A bulk modulus of 95.5 GPa, within 5.0 GPa, is looked for among 12 crystals of space group P3m1. Candidates are calculated singly with PBEsol in GPAW. For reference, volume per atom is listed below for all candidates, taken from calculations made earlier.

```
candidate  volume per atom (Å³)
ZnSnN2                    13.44
Hg4TeS3                   27.67
CaZn3O4                   13.05
LiInS2                    22.48
Hg4TeSeS2                 28.57
K2Sn2TeC                  27.40
AlInAsP                   24.02
BaInAuAs2                 27.09
TiSi2C3                   11.21
Al3AsPN                   17.62
In3SbP2                   28.09
AlNiCu                    12.11
```

Among crystals of space group P3m1, a larger volume per atom has mostly been found together with a lower bulk modulus in earlier results. The choice of the next candidate was guided by this.

BaInAuAs2 is calculated first, and its bulk modulus comes out as 52.7 GPa. The value lies below the target, and a candidate with a smaller volume per atom is taken: LiInS2 (22.48 Å³), which gives 37.5 GPa. The result for LiInS2 moved away from the target, against the rule of thumb, so the volume per atom is not all that counts. The search is continued. With the result below the target, ZnSnN2 is calculated next, as its volume per atom of 13.44 Å³ is smaller. This yields 142.6 GPa. Fitting a straight line to the last two results gives a volume per atom of about 17.49 Å³. So Al3AsPN is next, at 17.62 Å³. Its result is 94.4 GPa. With this, the sought crystal is found, and no further candidates were calculated.